At which pressure does the lattice parameter c of Ba2NbBiO6 (P4/mmm) reach 8.4205 Å, within 0.0100 Å? LDA calculations in VASP answer this. The entries for this crystal cover 0, 4, 8, 12 and 16 GPa and no other settings.

Starting at 0 GPa, the run gives 8.5039 Å. So far the value is too high. It is known that pressure usually shortens the lattice parameters. Accordingly 4 GPa is tried next and yields 8.4211 Å. This is within the tolerance of the target, and the search ends after two runs.